This experiment determines, with PBEsol in the unnamed code, the share of Cd replaced by Zn at which CdTe (wurtzite) has a volume per atom within 0.3 Å³ of 27.9 Å³. The available settings are limited to 0, 12.5, 50, 75 and 100 %, and each run uses one of these.

The first run is made at 0 % and gives 34.2 Å³.

The first run used an end setting of the range and its result was too high, so only settings on one side remain. The next is 50 %, which gives 30.9 Å³.

Drawing a straight line through the two latest results puts the target near 95 %, so the next run is at 100 %. It gives 27.9 Å³.

That lies within the tolerance, and no further runs are needed.